The question here is at which share of Pd replaced by Ni the formation energy of Ti2TaPd3Ge3 (Amm2) reaches −0.631 eV/atom, within 0.001 eV/atom. We answer it with PBEsol calculations in VASP. For this question the available settings are 0, 33.3, 66.7 and 100 %. Intermediate values cannot be run.

A first run at 100 % yields −0.629 eV/atom. Because the first run already sat at the end of the range and came out too high, every remaining setting lies on one side of it. We therefore continued with 66.7 % and obtained −0.631 eV/atom. With this result inside the tolerance, the search is complete. It took two runs in total.